Finding the biaxial strain in the (0001) plane that gives Ga3InTe4 (P3m1) a target strain normal to the plane

The target is a strain normal to the plane of 1.043 % for Ga3InTe4 (P3m1), within 0.100 %. We calculate with PBE+D3(BJ) in GPAW 26.7.0 to locate the biaxial strain in the (0001) plane that gives it. Runs are available at -2, -1, +1 and +2 % and at no other setting.

We start at -1 % and obtain 0.568 %. It is known that a crystal that is stretched in a plane usually gets thinner across it. As the present result is too low, the search continues with -2 % and finds 1.113 %. This is within the tolerance, so the search ends.